In this exercise, the pressure is varied until the band gap of GaSe (R3m) equals 1.12 eV within 0.02 eV. The values are calculated with r2SCAN+rVV10 using VASP. Calculations are available only at the following settings: 0, 1.5, 3 and 4.5 GPa.

The first run, at 0 GPa, gives 1.40 eV.

The first run was made at the extreme setting, and the value obtained is too high. Only settings on one side remain, so 3 GPa is taken next. It gives 1.13 eV. The result therefore meets the target within the tolerance. In total, two runs were needed.